Among 8 crystals that contain palladium, one is sought whose longitudinal speed of sound equals 4.861 km/s within 0.050 km/s. Each candidate is calculated in turn with PET-OMat-S in UPET. The table lists each candidate together with its mean atomic mass, which is already known.

```
candidate,structure,mean atomic mass (u)
FeCoNiPd,Pmmm,69.97
NiPdPtSi6,Imm2,58.74
Co2PdPtGe4,Pm,88.74
Sr2Au3PdGe4,I2_12_12_1,116.31
In4NiPd,P4/mmm,104.07
CuPd3Sn4,P-3m1,107.21
Co2AuPdGe4,Pm,88.97
NiPdTeSe,P3m1,92.92
```

The choice is guided by earlier results for crystals that contain palladium, in which a higher mean atomic mass was mostly accompanied by a lower longitudinal speed of sound. The search begins with Sr2Au3PdGe4, and the calculation gives 3.299 km/s. The result lies below the target, so the search turns to FeCoNiPd, whose mean atomic mass of 69.97 u is lower. Its calculated value is 5.540 km/s. A straight line fitted to the previous two results reaches the target at a mean atomic mass of about 84.01 u. Of those not yet calculated, Co2PdPtGe4 (88.74 u) comes nearest and yields 4.660 km/s. The interval from 69.97 u to 88.74 u is where, according to the results and the guiding rule, the mean atomic mass of the wanted crystal should lie. None of the candidates not yet computed falls inside it, and the search therefore ended without a result. Its closest approach was Co2PdPtGe4, at 4.660 km/s.